Using PBEsol in VASP 6.6.1, we look for the biaxial strain in the (11-20) plane that gives ScAlCu2O4 (P-6m2) a volume per atom of 11.200 Å³, within 0.040 Å³. Only a discrete set of settings can be examined here, namely -1.5, 0, +1.5 and +3 %.

Starting at 0 %, we find 11.276 Å³. It helps here to recall that stretching a crystal usually gives it more volume. The value obtained so far is too high, so the next run uses -1.5 %, on the side this indicates, and yields 11.083 Å³. Neither -1.5 % nor 0 % gives a result within the tolerance, although the target of 11.200 Å³ lies between them and they are neighbours among the available settings. Of the two, 0 % is closer, at 11.276 Å³. Drawing a straight line between the two results, one reaches the target at about -0.6 %.